The aim is to find, among 16 crystals of space group R3m, one with a mean nearest-neighbour distance of 1.98 Å, to within 0.04 Å. The mean nearest-neighbour distance is calculated with PET-OMAD-S+D3(BJ) in UPET, one candidate at a time.

The mean atomic mass of each candidate is already known and is listed below.

| candidate | mean atomic mass (u) |
|---|---|
| CdS | 72.23 |
| InAlSb2 | 96.33 |
| GaAlAs2 | 61.64 |
| BiSbTeSe2 | 123.26 |
| AlIn3As4 | 83.89 |
| ScZnGaO4 | 34.87 |
| Cd5Te2Se2S | 100.73 |
| Mg2Zn5O7 | 34.82 |
| Ga5AsP4 | 54.74 |
| Zn4PbSe5 | 86.36 |
| Bi2Sb2Te2Se3S | 118.57 |
| SnPbSb2 | 142.36 |
| Ga3AlAs4 | 66.98 |
| Al2Ga3As2P3 | 50.59 |
| AlInO3 | 37.96 |
| Al2GaIn2As5 | 72.79 |

In crystals of space group R3m, as earlier results show, a larger mean nearest-neighbour distance mostly accompanies a higher mean atomic mass. The search uses this as a guide.

Candidate one is Cd5Te2Se2S: 2.61 Å.

Above target. Next is Mg2Zn5O7, whose mean atomic mass is lower, at 34.82 u. It returns 1.96 Å.

The search ends with this crystal, which meets the target after two runs.